Tuning the electron affinity of MgC2 (I4/mmm) by thickness of a film with (001) faces

Using GPAW 26.7.0 and HSE06@PBE, a series of runs was performed on MgC2 (I4/mmm) to locate the thickness of a film with (001) faces at which its electron affinity equals 3.808 eV within 0.030 eV. The geometries were taken from an earlier relaxation performed with r2SCAN. Calculations are available only at 8.4, 11.2, 14.1 and 16.9 Å.

A first calculation at 14.1 Å gives a value of 4.282 eV. The result lies too high, and one run alone does not indicate the direction of change. A second calculation at 16.9 Å yields 4.381 eV. Since the last change was in the wrong direction, 8.4 Å is tried instead and yields 3.806 eV. This agrees with the target of 3.808 eV within the tolerance, and the search ends after three runs.